This section determines the strain along [100] under uniaxial stress that gives La2TiO5 (Pnma) an effective hole mass of 2.50 mₑ, within 0.02 mₑ, from PBE calculations in VASP. The available settings are limited to -3, -2, -1 and 0 %.

The first run, at -3 %, gives 2.63 mₑ. Since the first run starts from the edge of the range and gives too high a value, the search can only move one way. The run with -1 % follows and gives 2.49 mₑ. This satisfies the tolerance, and the search concludes. Between the runs, exactly 2.50 mₑ corresponds to roughly -1.14 %.